# Searching crystals of space group P4/mmm for a target density of states near the Fermi level

Which of 16 crystals of space group P4/mmm has a density of states near the Fermi level of 0.5 states/eV per atom, within 0.1 states/eV per atom? We calculate the density of states near the Fermi level candidate by candidate with PBE in GPAW 26.7.0. We first relax all structures with PBEsol and then run the calculations on them. The candidates and their known mean atomic mass are:

```
candidate  mean atomic mass (u)
AlCo2Ir                      84
PdRh                        105
LaMnGa2                      83
HfCo2Si                      81
Sc2V2NiAg                    60
Al4CuRu                      45
Co2AgIr                     104
TaNbRu2                     119
TiAlCo2                      48
Mn5Co4Pt                     71
AgMo3                        99
NiRuGe2                      76
Ti2CoCu                      55
Ni6PdPt                      82
BaNb2SnO6                    54
TiCrN2                       32
```

Among crystals of space group P4/mmm, a higher mean atomic mass mostly goes with a higher density of states near the Fermi level, according to earlier results. We use this to pick the next candidate.

The search opens with AgMo3. Its density of states near the Fermi level is 0.9 states/eV per atom. To lower the result, we pick NiRuGe2, whose mean atomic mass is lower at 76 u. The calculation gives 0.5 states/eV per atom. That is within the tolerance, so the search has found its crystal.